# Searching crystals of space group Pmm2 that contain phosphorus for a target bulk modulus

The question here is which of 10 crystals of space group Pmm2 that contain phosphorus has a bulk modulus of 68 GPa, within 2 GPa. We calculate the bulk modulus for one candidate at a time, using PET-OMat-S in UPET. Earlier calculations provide the formation energy of every candidate, as summarized in the following table.

```
candidate     formation energy (eV/atom)
In2Au2SbAs2P                        0.03
In4Sb2AsP                          -0.14
Al4SbAs2P                          -0.40
In4SbAsP2                          -0.17
Al3BAsP3                           -0.34
GaInAsP                            -0.28
InTlAsP                            -0.03
AlTlAsP                            -0.16
B3AsP2                             -0.27
ZnSnAsP                            -0.19
```

In crystals of space group Pmm2 that contain phosphorus, as earlier results show, the bulk modulus mostly decreases as the formation energy becomes higher. This served as our guide in the search. The first candidate is In4Sb2AsP, and its bulk modulus comes out as 43 GPa. Since the value is too low, the next choice is B3AsP2, with a lower formation energy of -0.27 eV/atom. Its result is 141 GPa. The next candidate is chosen with a straight line through the last two results, which meets the target at a formation energy of about -0.17 eV/atom. This is closest to In4SbAsP2 (-0.17 eV/atom), which gives 48 GPa. A linear estimate from the last two results gives a formation energy of about -0.19 eV/atom. The closest remaining candidate is ZnSnAsP, at -0.19 eV/atom. It gives 59 GPa. After four runs, the search ends without a match. The results so far and the rule that guided the search both point to a wanted crystal with a formation energy between -0.27 eV/atom and -0.19 eV/atom, but none of the candidates not yet tried falls in that range. The closest result was that of ZnSnAsP, at 59 GPa.